# On the pressure required for a given lattice parameter a in NbN (rock salt)

At which pressure does the lattice parameter a of NbN (rock salt) reach 4.3707 Å, within 0.0010 Å? This was determined by PET-OMAD-S calculations in UPET. Only the following settings can be computed: 0, 1.5, 3 and 4.5 GPa.

The search begins at 0 GPa, where the result is 4.3793 Å.

The result up to this point is too high. Given that pressure usually shortens the lattice parameters, the setting 1.5 GPa is taken next, and it gives 4.3734 Å.

The last step went in the right direction but not far enough, so the next run is at 3 GPa, which gives 4.3674 Å.

Between the adjacent settings 1.5 GPa and 3 GPa, the results bracket the target of 4.3707 Å, yet both lie outside the tolerance. The best available choice is therefore 1.5 GPa, which gives 4.3734 Å. By linear interpolation, the target corresponds to about 2.2 GPa.